LiMgP (P-62m): vary share of P replaced by Te until the lattice parameter c is 3.830 Å (tolerance 0.004 Å). Calculated with MACE-MPA-0+D3(BJ) using MACE. Runs are available only at 0, 5.56, 11.11 and 16.67 %.

First run at 0 % gives 3.781 Å. Result of the first run is below the target. That run already sat at the limit of the range, so the search can only move one way. 11.11 % gives 3.833 Å. This is within the tolerance around the target of 3.830 Å, so the search ends here after two runs.